Search for the biaxial strain in the (0001) plane that gives SnGeSiC (R3m) the wanted density

Here the question is at what biaxial strain in the (0001) plane the density of SnGeSiC (R3m) comes to 5.077 g/cm³ within 0.020 g/cm³, and it is answered by PBE calculations run in GPAW 26.7.0. Only the settings -3, -2, -1 and 0 % were accessible in the calculations.

A value of 5.213 g/cm³ is obtained in the first run, at -2 %. It is known that stretching a crystal usually lowers its density. With the current value too high, 0 % is chosen next and yields 5.041 g/cm³. As -2 % and 0 % give results on either side of the target, the search continues at -1 %, which lies between them. The value there is 5.127 g/cm³. No available setting meets the target. Between the neighbouring settings -1 % and 0 % the results bracket 5.077 g/cm³, but both lie outside the tolerance. Linear interpolation gives about -0.4 % for the target, and the closest result is that of 0 %, at 5.041 g/cm³.

The table below collects every run from the preceding text, in the order of execution.

| strain (%) | density (g/cm³) |
|---|---|
| -2 | 5.213 |
| 0 | 5.041 |
| -1 | 5.127 |